The aim is to find the biaxial strain in the (0001) plane at which the mean nearest-neighbour distance of GaN (wurtzite) reaches 1.953 Å within 0.001 Å. Each run uses LDA in GPAW 26.7.0. Only the settings 0, +1, +2 and +3 % are available for calculation.

The search starts at +3 %, which gives 1.968 Å. The search has so far given a value that is too high. We used the fact that stretching a crystal usually moves its atoms apart to choose the next setting. That setting is +2 %. The result is 1.966 Å.

A larger step in the same direction is needed. The run at 0 % gives 1.953 Å. This is within the tolerance. The search is complete.